## Lattice parameter c of CdHg3SeS3 (Amm2) as a function of share of Hg replaced by Mg

Question: at which share of Hg replaced by Mg does the lattice parameter c of CdHg3SeS3 (Amm2) reach 11.49 Å, within 0.02 Å? Calculations with MS2 in VASP answer it. The set of possible settings is fixed. It consists of 0, 33.3, 66.7 and 100 %.

The search begins at 0 %, with a result of 11.95 Å. The first run used a setting at one end of the range. Its result was too high. Only settings on one side remain. The next run uses 33.3 % and gives 11.81 Å.

Not far enough yet. Continuing in the same direction, the run at 100 % gives 11.50 Å. The result is close enough to the target 11.49 Å. No further run is needed.

All runs are collected below. They appear in the order in which they were made.

| share replaced (%) | c (Å) |
|---|---|
| 0 | 11.95 |
| 33.3 | 11.81 |
| 100 | 11.50 |